The task is to find, among 15 crystals that contain nitrogen, one whose band gap is 2.22 eV, within 0.20 eV. Candidates are calculated one after another with LDA in PySCF 2.15.1. Before these calculations, the structures were relaxed with r2SCAN+rVV10.

For each candidate, the mean atomic mass is known in advance:

| candidate | structure | mean atomic mass (u) |
|---|---|---|
| InBN2 | P3m1 | 38 |
| B2PN | Pm | 17 |
| BN | P-6m2 | 12 |
| GaBN2 | P3m1 | 27 |
| GaBN2 | P-62m | 27 |
| BN | R3m | 12 |
| GaPN2 | P-62m | 32 |
| InB2N3 | P-6m2 | 30 |
| ScBN2 | P-62m | 21 |
| Ga2BN3 | Amm2 | 32 |
| BN | Fmm2 | 12 |
| ScBN2 | P3m1 | 21 |
| BN | zinc blende | 12 |
| AlBN2 | P-6m2 | 16 |
| Al2GaB3N6 | P3m1 | 20 |

Earlier results for crystals that contain nitrogen show that those with a higher mean atomic mass mostly have a smaller band gap. We use this to guide the choice.

1. We start with BN (P-6m2). Its band gap comes out as 4.18 eV.
2. That result is too high, so a crystal with a higher mean atomic mass comes next: ScBN2 (P-62m), whose mean atomic mass is 21 u. It gives 0.00 eV.
3. Drawing a straight line through the two latest results gives a mean atomic mass of about 16 u. We take AlBN2, at 16 u the closest of those left, and get 2.34 eV.

This crystal meets the target, and the search ends after three runs.